The aim is to locate the share of Ge replaced by Sn for which the lattice parameter c of SiGe (Pm) comes to 7.3077 Å within 0.0300 Å, using PBEsol in CP2K. The choice is restricted to 0, 25, 50, 75 and 100 %, since those are the only settings at which runs can be made.

The first run, at 0 %, gives 6.8541 Å. The first run used the setting at the very end of the range, and its result was too low, so the search continued with the settings on the only side left, beginning with 25 %. It gave 7.0027 Å. Drawing a straight line through the two most recent points puts the target near 76 %, so the next run is at 75 %, the closest setting available, and it yields 7.2942 Å. This is close enough to the target of 7.3077 Å, and the search ends after three runs.